Matching a required density within crystals of space group P-4m2 that contain sulfur

This section searches 10 crystals of space group P-4m2 that contain sulfur for a density of 4.05 g/cm³ ± 0.10 g/cm³. Calculations use PBE in VASP, one candidate at a time. The candidates and their known mean atomic mass:

```json
[
  {"candidate": "Be2CdS", "mean atomic mass (u)": 41},
  {"candidate": "Cd3Te2S", "mean atomic mass (u)": 104},
  {"candidate": "Mg3ZnS4", "mean atomic mass (u)": 33},
  {"candidate": "Hf2SeS3", "mean atomic mass (u)": 89},
  {"candidate": "Be3CdS4", "mean atomic mass (u)": 33},
  {"candidate": "Ga2SeS3", "mean atomic mass (u)": 52},
  {"candidate": "ZnCdSe4S2", "mean atomic mass (u)": 70},
  {"candidate": "HfTi2S4", "mean atomic mass (u)": 57},
  {"candidate": "Cd2S", "mean atomic mass (u)": 86},
  {"candidate": "BaSr2S3", "mean atomic mass (u)": 68}
]
```

In earlier results for crystals of space group P-4m2 that contain sulfur, mean atomic mass and density mostly rise together: a higher mean atomic mass means a higher density. This informs which candidate is tried.

First calculated: BaSr2S3, with a density of 3.62 g/cm³. The result falls short of the target. The next choice, ZnCdSe4S2, has a higher mean atomic mass of 70 u and gives 4.00 g/cm³. The crystal sought has been found, after two runs.